My aim is a crystal among 16 crystals that contain zirconium with a mean nearest-neighbour distance of 2.2800 Å, give or take 0.0300 Å. I run r2SCAN calculations in the unnamed plane-wave code for one candidate after another.

The following table lists the known mean atomic mass for each candidate.

| candidate | mean atomic mass (u) |
|---|---|
| Zr2HfSnSe2O6 (Fmm2) | 61 |
| ZrTiSi2 (P2_1/m) | 49 |
| Zr2C (R-3m) | 65 |
| ZrAu2 (I4/mmm) | 162 |
| MgZr2In2CdNi4 (Amm2) | 78 |
| ZrCoBC (P4/nmm) | 43 |
| Zr4W3MoSi8 (Pm) | 77 |
| ZrTaSi (Fmmm) | 100 |
| ZrPtS4 (Imma) | 69 |
| ZrHfSn (P-62m) | 129 |
| ZrTi4Nb3N8 (R3m) | 42 |
| Ba4Zr2SnPbO12 (I4/mmm) | 62 |
| Zr3PbO4F6 (Fm-3m) | 47 |
| ZrTi2N3 (Immm) | 38 |
| LaLuZr2O7 (Imma) | 55 |
| ZrTi2NbSi8 (Amm2) | 42 |

To choose the next candidate, I relied on earlier results for crystals that contain zirconium: in these, a higher mean atomic mass mostly comes with a larger mean nearest-neighbour distance.

The first calculation, for ZrAu2, gives 2.9117 Å. The value is above the target. I therefore chose MgZr2In2CdNi4, with its lower mean atomic mass of 78 u, and got 2.5891 Å. Since the result is too high, I moved to ZrCoBC, whose mean atomic mass is lower at 43 u. The result is 1.8415 Å. Drawing a straight line through the two latest results suggests a mean atomic mass of roughly 64 u. The closest remaining crystal is Zr2C, at 65 u, which yields 2.2986 Å. This crystal is the one that matches the target of 2.2800 Å, so the search is complete.